### YScGaN3 (P3m1): maximum zone-centre phonon frequency without LO shift against biaxial strain in the (0001) plane

Aim: find the biaxial strain in the (0001) plane at which YScGaN3 (P3m1) has a maximum zone-centre phonon frequency without LO shift of 631.4 cm⁻¹, within 2.0 cm⁻¹. Method: PBE, run in VASP. Calculations are limited to -3, -2, -1 and 0 %.

The first run, at −2 %, gives 620.6 cm⁻¹.

The value is below the target. With only one run the direction is unclear, so −1 % is tried next, giving 608.9 cm⁻¹.

Drawing a straight line through the last two results puts the target near −2.9 %. At −3 %, the nearest available, the value is 632.5 cm⁻¹.

This lies close enough to the target of 631.4 cm⁻¹, and the search stops after three runs.